## Ti2O3 (R-3c): adjusting the share of Ti replaced by Al to obtain a set density

For Ti2O3 (R-3c), the share of Ti replaced by Al was varied to bring the density to 4.030 g/cm³, within 0.030 g/cm³. Each run was a PBE calculation in VASP 6.6.1. For this question, the available settings were 0, 25, 50, 75 and 100 %, and each run used one of these values.

The first run, at 25 %, gave 4.352 g/cm³. The value was above the target. Since one run could not show the direction, a second run was made at 50 %, which gave 4.184 g/cm³. A linear estimate based on the last two runs gave about 73 %. The run at the nearest available setting, 75 %, gave 4.013 g/cm³. This was within the tolerance of the target, so the search ended.

The following table summarises the runs described above in the order in which they were performed.

| share replaced (%) | density (g/cm³) |
|---|---|
| 25 | 4.352 |
| 50 | 4.184 |
| 75 | 4.013 |